Worked exercise: finding the biaxial strain in the (10-10) plane that gives AlN (wurtzite) a chosen strain normal to the plane

We want the biaxial strain in the (10-10) plane at which AlN (wurtzite) has a strain normal to the plane of 0.282 %. A deviation of up to 0.060 % is acceptable. The calculations use PW91 in GPAW. Runs are possible only at the settings -1, -0.5, +0.5 and +1 %.

A first calculation at +0.5 % yields -0.300 %. The value so far is too low. We know that a crystal that is stretched in a plane usually gets thinner across it. This tells us which side to search. The next setting is -1 %, and it gives 0.624 %. A linear estimate from the last two runs gives about -0.44 %. The nearest setting we can use is -0.5 %. There the value is 0.309 %. The value matches the target within the tolerance. The search is complete after three runs.